GaAgRe2 (P4/mmm): adjusting pressure to reach a set lattice parameter a

Task: find the pressure at which the lattice parameter a of GaAgRe2 (P4/mmm) reaches 2.991 Å, within 0.002 Å. Calculations with r2SCAN in VASP answer this. The available settings are 0, 2, 4 and 8 GPa, and nothing in between can be run.

Starting at 8 GPa yields 2.954 Å.
So far the result is too low, and pressure usually shortens the lattice parameters. That points to 2 GPa, which gives 2.981 Å.
By a linear estimate, the target lies near −0.2 GPa. The next run uses the nearest setting, 0 GPa, and returns 2.990 Å.
That is within the tolerance of the target, so the search ends.